Using VASP 6.6.1 with PBE+D3(BJ), runs for HfPtS4 (P2/m) at different values of biaxial strain in the (001) plane are made until the density comes within 0.010 g/cm³ of 6.955 g/cm³. Runs can be done at -0.8, 0, +0.8 and +1.6 % only.

The search starts at 0 %, which gives 7.035 g/cm³. Current result is too high, and stretching a crystal usually lowers its density. That points to +0.8 %, which comes out at 6.950 g/cm³. Close enough to 6.955 g/cm³. Done after two runs.